The question here is which biaxial strain in the (001) plane sets the volume per atom of Mo2Te3Se (Pm) to 24.23 Å³, within 0.03 Å³, and we answer it with r2SCAN+D3(BJ) calculations in VASP 6.6.1. Only the settings -1, 0, +1 and +2 % are open to calculation.

A first calculation at 0 % gives 24.41 Å³. The value so far is too high. Since stretching a crystal usually gives it more volume, the next run moves to −1 %, which gives 24.25 Å³. The value falls within the tolerance, and the search concludes here.